Finding the isotropic strain that gives CdI2 (CdI2 type) a target pressure

We look for the isotropic strain at which CdI2 (CdI2 type) has a pressure of 2.1 GPa, within 0.1 GPa, and run PBEsol calculations in the unnamed plane-wave code to find it. A run is possible at -3, -2.5, -2, -0.5, +1, +1.5, +2, +2.5 and +3 %, and at no setting in between or beyond.

The first run, at -2.5 %, gives 2.5 GPa. Because the value is too high and compressing the lattice raises the pressure, the search chooses -0.5 % next. That run returns 0.4 GPa.

Drawing a straight line through the last two results, we expect the target at about -2.12 %. The run at -2 %, the nearest option, yields 1.9 GPa. No setting meets the target. The results at -2.5 % and -2 %, two neighbouring settings, bracket 2.1 GPa, but neither lies within the tolerance. The closest is -2 %, with 1.9 GPa, and a straight line between the two results reaches the target at about -2.17 %.